Which of 12 crystals of space group C222 has a Young's modulus of 136.1 GPa, within 4.0 GPa? I calculate the Young's modulus with SevenNet-0 in SevenNet, one candidate at a time. For each candidate, the formation energy is known from earlier calculations and is given here.

| candidate | formation energy (eV/atom) |
|---|---|
| HfV3Si4Ge4 | −0.33 |
| ZrHfGe2O8 | −2.46 |
| Ti3NbO8 | −2.94 |
| K4AuPd3Pb4 | −0.22 |
| AlGa2As3 | −0.40 |
| Li4AuPd3Pb4 | −0.31 |
| In6AsP5 | −0.22 |
| AlIn3Au2Sb6 | −0.09 |
| NiAuSn8 | −0.13 |
| Al6P5N | −0.67 |
| CoAuSn8 | −0.11 |
| CuAuSn8 | −0.04 |

Within crystals of space group C222, the earlier data show that a higher formation energy usually means a lower Young's modulus. This guides which crystal I look at next.

The first candidate is CoAuSn8. Its Young's modulus comes out as 26.6 GPa.

The value falls short of the target, so I move to ZrHfGe2O8, whose formation energy of −2.46 eV/atom is lower. The calculation gives 138.8 GPa.

So this is the crystal the search was after, and I stop here.